## Search for the pressure at which Ba2TiTaO6 (Fm-3m) reaches a set Sommerfeld coefficient

The question is at which pressure the Sommerfeld coefficient of Ba2TiTaO6 (Fm-3m) reaches 1.17 mJ/(K²·mol of atoms), within 0.01 mJ/(K²·mol of atoms). I answer it with PBEsol+DMFT calculations in w2dynamics. The crystal structures were relaxed beforehand with r2SCAN. DMFT describes the paramagnet at 600 K. The set of settings I can compute is fixed to 0, 1.5, 3 and 4.5 GPa, and no other setting can be checked.

I start at 3 GPa. The result is 1.06 mJ/(K²·mol of atoms). The value is too low, but I do not yet know the direction. At 0 GPa, I obtain 1.17 mJ/(K²·mol of atoms). The result lies within the tolerance. I end the search after two runs.